# Finding the strain along [111] under uniaxial stress at which KCl (CsCl type) reaches a given transverse strain

Runs with rSCAN in VASP were made to find the strain along [111] under uniaxial stress at which KCl (CsCl type) had a transverse strain of 0.387 %, within 0.070 %. The set of settings at which runs could be made was restricted to -2, -1, +1 and +2 %.

The search began at +2 %, which gave −0.671 %. The run left the value too low. As a crystal that is stretched in one direction usually shrinks across it, the setting was moved to −1 %, and the result was 0.343 %. The tolerance was met at this point, and the search ended.